At which share of Si replaced by Ge does the density of Pd2Si (P-62m) reach 10.4 g/cm³, within 0.1 g/cm³? We answer this with AM05 calculations in VASP. The choice of settings is limited to 0, 33.3, 66.7 and 100 %.

A first run at 100 % returns 10.8 g/cm³.
The first result, taken at an end of the range, was too high. This leaves only one direction open. Running with 66.7 % gives 10.4 g/cm³.
With 10.4 g/cm³ at 66.7 %, the target of 10.4 g/cm³ is met after two runs.